Here the question is at what share of Hf replaced by Y the lattice parameter c of HfO2 (Pca2_1) comes to 5.117 Å within 0.007 Å, and it is answered by BEEF-vdW calculations run in VASP. Runs are restricted to 0, 6.25, 12.5 and 25 %.

The search begins at 0 %, where the result is 5.090 Å. The first run was made at one end of the available range, and its result was too low. Only settings on one side of it therefore remain, and the next run uses 6.25 %, which gives 5.121 Å. That is close enough to 5.117 Å, and the search concludes after two runs.